The question addressed here is which of 16 films that contain zinc has an ionisation energy of 5.123 eV, within 0.040 eV. The ionisation energy is calculated for one candidate at a time with PBEsol in Quantum ESPRESSO.

The table below lists the band gap of every candidate, taken from earlier calculations.

| candidate | crystal structure | film | band gap (eV) |
|---|---|---|---|
| ZnBeTeS(010) | Cm | 5.8 Å | 1.58 |
| ZnS(10-10) | P6_3mc | 7.7 Å | 0.99 |
| MgZnO2(100) | Pmn2_1 | 8.2 Å | 2.17 |
| ZnHgSeS(11-20) | P3m1 | 10.1 Å | 1.02 |
| ZnCd3Se2S2(010) | Cm | 4.1 Å | 2.37 |
| Zn2SO(110) | P4/mmm | 9.5 Å | 0.57 |
| Zn3CdO4(010) | Cm | 6.6 Å | 1.14 |
| Zn4CdS5(11-20) | R3m | 7.7 Å | 2.33 |
| K4ZnAs2(11-20) | R-3m | 14.2 Å | 0.41 |
| Zn2CdO3(110) | I4/mmm | 4.5 Å | 0.42 |
| ZnCd4Te4Se(11-20) | R3m | 4.5 Å | 1.98 |
| ZnHg4Se5(11-20) | R3m | 6.4 Å | 0.82 |
| Zn2TeSe(100) | Pmn2_1 | 4.1 Å | 2.75 |
| Zn5Te4Se(100) | I-4 | 9.5 Å | 1.35 |
| ZnCd3Te4(010) | Cm | 11.3 Å | 1.57 |
| Zn2Cd2TeSe3(010) | Cm | 4.2 Å | 2.39 |

In films that contain zinc, a larger band gap has usually been associated with a higher ionisation energy. This observation, limited to films that contain zinc, guides the order in which candidates are examined.

For ZnBeTeS(010), the first candidate, the ionisation energy is found to be 5.737 eV. As the result is too high, ZnS(10-10) is chosen next, its band gap of 0.99 eV being smaller. It produces 5.115 eV. With this value the search is complete, as this crystal meets the requirement.